### Picking one of the crystals of space group Cm by its effective electron mass

The goal is an effective electron mass of 0.46 mₑ, within 0.02 mₑ. The candidates are 8 crystals of space group Cm. We compute them one by one using r2SCAN in GPAW. One point on the geometry. The structures come from an earlier relaxation with PBEsol.

First, the known values. Earlier calculations give each candidate's minimum direct gap, as listed here.

```
candidate   minimum direct gap (eV)
CsPTeH2O3                     3.150
Al2PN                         1.030
Sc5AlN6                       1.999
RbPTeH2O3                     3.403
NaPTeH2O3                     3.411
MgCd3Se2S2                    1.548
KPTeH2O3                      3.555
Al2Ga4As5P                    1.467
```

Among crystals of space group Cm, earlier results link the two properties. A larger minimum direct gap mostly comes with a larger effective electron mass. That guides the next choice.

1. We calculate Al2PN first and get 0.31 mₑ.
2. The result is too low, so the next minimum direct gap should be larger. MgCd3Se2S2 has 1.548 eV. It gives 0.16 mₑ.
3. The result for MgCd3Se2S2 moved away from the target. That goes against the rule of thumb. So the minimum direct gap is not all that matters. We fell short. So we pick CsPTeH2O3, which has a larger minimum direct gap of 3.150 eV. The result is 0.82 mₑ.
4. Use the last two results for a linear estimate. It gives a minimum direct gap near 2.276 eV. The best match left is Sc5AlN6, at 1.999 eV, which gives 0.46 mₑ.

This meets 0.46 mₑ within the tolerance. So the search has found its crystal.